The search covers 12 crystals of three elements, looking for a band gap of 0.90 eV within 0.10 eV. I calculated the band gap for one candidate at a time, with PBE+D3(BJ) in CP2K. Before these calculations, the structures were relaxed with PBE, which is a different method from the one used for the values here.

For each candidate, the mean atomic mass is already known, as listed below.

| candidate | structure | mean atomic mass (u) |
|---|---|---|
| SrAl2Si2 | P-3m1 | 39.6 |
| Si3SnO8 | Pmmm | 27.6 |
| ZnSnN2 | Pca2_1 | 53.0 |
| Zn3Ga2O6 | R3m | 39.2 |
| AuHg2Bi | F-43m | 201.8 |
| Al5Sb2P3 | R3m | 47.1 |
| Cu3AuSn4 | P-3m1 | 107.8 |
| Si4GeC5 | Cm | 24.5 |
| Al2In3P5 | R3m | 55.3 |
| GaInN2 | Pmn2_1 | 53.1 |
| Mg3SeS2 | P3m1 | 36.0 |
| ZnCd2S3 | P3m1 | 64.4 |

Earlier results for crystals of three elements show that those with a higher mean atomic mass mostly have a smaller band gap. That gives a sensible way to choose which candidate to try.

Starting with SrAl2Si2, the calculated band gap is 0.00 eV. The result is below the target. I therefore moved to a crystal with a lower mean atomic mass, namely Si4GeC5 (24.5 u), which gives 1.60 eV. Drawing a straight line through the last two points, the target should lie near a mean atomic mass of 31.1 u. The closest remaining candidate is Si3SnO8 at 27.6 u, which gives 2.75 eV. The result for Si3SnO8 moved away from the target, against the rule of thumb, so the mean atomic mass is not all that counts. The search goes on. To bring the value down, the next crystal needed a higher mean atomic mass. I took Zn3Ga2O6, with 39.2 u, and the result was 0.88 eV. That is close enough to 0.90 eV, so the search stops with this crystal.